### ReWO6 (P4/mmm): finding the biaxial strain in the (110) plane that gives a chosen density

The aim here is to find the biaxial strain in the (110) plane that gives ReWO6 (P4/mmm) a density of 7.26 g/cm³, within 0.03 g/cm³. I ran the calculations with WC in SIESTA. Runs can be done at -3, -1.5, 0, +1.5 and +3 % and at no other setting.

The first run, at 0 %, gave 7.13 g/cm³.

At this point the result was too low. It is known that stretching a crystal usually lowers its density, and that told me which side to search on. The next setting was -3 %, with a result of 7.40 g/cm³.

A linear estimate from the last two runs points to about -1.4 %. I used -1.5 %, the closest available setting, and it gave 7.26 g/cm³.

Since this lies within the tolerance, no further runs were needed. The search took three runs in total.

The runs described above appear in the table below, earliest first.

\begin{tabular}{lr}
\hline
strain (\%) & density (g/cm³) \\
\hline
0 & 7.13 \\
-3 & 7.40 \\
-1.5 & 7.26 \\
\hline
\end{tabular}